Using VASP with PBEsol, we determined which pressure brings the mean nearest-neighbour distance of GaSb (P4/mmm) to 3.1501 Å, allowing a deviation of 0.0060 Å. Runs are available at 0, 1.5, 3 and 6 GPa and at no other settings.

The first run, at 0 GPa, gives 3.1802 Å. The value obtained so far is too high. Since pressure usually brings the atoms closer together, the next run was made at 1.5 GPa, which gives 3.1520 Å. This meets the target of 3.1501 Å: at 1.5 GPa, the value is 3.1520 Å. In total, two runs were required.